For GdScO3 (Pnma), a volume per atom of 12.806 Å³ is wanted, with a tolerance of 0.010 Å³. The biaxial strain in the (001) plane is changed from run to run, and the volume per atom is calculated each time with PBE in VASP. For this question, the settings at which runs can be carried out are -1.5, -1, -0.5 and 0 %, and no others.

At -1.5 %, the first run gives 12.571 Å³. A value that is too low has been obtained. As stretching a crystal usually gives it more volume, the next run is made at -1 %. This run yields 12.648 Å³. A linear estimate from the last two runs puts the target at about +0.03 %. Since the nearest setting that can be used is 0 %, the next run is made there. It gives 12.799 Å³. The target is therefore met within the tolerance, and the search ends here after three runs.